Which crystal should we pick? The candidates are 11 crystals of space group P2_1/m. The goal is a maximum zone-centre phonon frequency without LO shift of 394.91 cm⁻¹, within 20.00 cm⁻¹. We compute the maximum zone-centre phonon frequency without LO shift of each candidate separately, with PET-MAD-S 1.6 in UPET.

The mean atomic mass needs no new calculation. Here are the known values for all candidates.

```
candidate  mean atomic mass (u)
GeSn2N4                   52.30
NbMoTe3                  114.33
Ti2AlCu                   46.57
LaAsS3                    62.00
Ge2SnN4                   45.71
In2CuSn                  102.97
ZrTi3Si4                  43.40
Ti3PtSi4                  56.38
ZrVSi2                    49.58
SiGe2P4                   42.46
PdPtSi2                   89.42
```

For crystals of space group P2_1/m, past results show a trend. When the mean atomic mass is higher, the maximum zone-centre phonon frequency without LO shift is mostly lower. We let this guide the search.

First up: ZrVSi2. We get a maximum zone-centre phonon frequency without LO shift of 449.36 cm⁻¹.

Since the value exceeds the target, the next candidate should have a higher mean atomic mass. This is Ti3PtSi4, at 56.38 u, which yields 433.45 cm⁻¹.

Above the target, so the next candidate should have a higher mean atomic mass. LaAsS3, at 62.00 u, gives 389.82 cm⁻¹.

So this is the crystal that matches the target of 394.91 cm⁻¹. The search ends.